# The band gap as a search criterion across crystals of three elements

We look among 9 crystals of three elements for one with a band gap of 0.792 eV, within 0.100 eV. The band gap is calculated for one candidate at a time, with PBEsol in ABINIT 10.8.3.

For each candidate, the mean nearest-neighbour distance is known from earlier calculations. The values are as follows.

```
candidate         structure  mean nearest-neighbour distance (Å)
TaNbW2              Heusler                               2.7772
CaZn3O4               P-43m                               2.0087
ZrSiO4                 Cmmm                               1.8497
YScO3                   R-3                               2.1000
K2PdBr4              I4/mmm                               2.7629
LaGaO3     cubic perovskite                               2.0913
GaInTe5                 I-4                               2.7385
HfPtSi                 Pnma                               2.5486
Si3Ge2C                P3m1                               2.1454
```

This trend holds for crystals of three elements in earlier results: a larger mean nearest-neighbour distance mostly means a smaller band gap. It guides the next choice.

1. The search begins with LaGaO3, which gives 3.352 eV.
2. Too high, so a crystal with a larger mean nearest-neighbour distance is tried: GaInTe5, at 2.7385 Å, which gives 0.766 eV.

This crystal matches the target of 0.792 eV. No further candidates are needed.